## Which biaxial strain in the (100) plane gives YSc2N3 (P4/mmm) the wanted density

Using PET-MAD-S 1.6 in UPET 0.3.1, I searched for the biaxial strain in the (100) plane at which YSc2N3 (P4/mmm) has a density of 4.94 g/cm³, to within 0.01 g/cm³. The available runs cover -1.5, -0.75, 0, +0.75 and +1.5 % and nothing in between.

My first calculation is at 0 %. It gives 4.88 g/cm³.

At this point the value was too low, and it is known that stretching a crystal usually lowers its density. Following that, I tried -1.5 %, which gave 4.99 g/cm³.

Drawing a straight line through the last two results puts the target at about -0.82 %. At -0.75 %, the nearest setting I can use, the result is 4.93 g/cm³.

This lies close enough to the target of 4.94 g/cm³, and I stopped after three runs.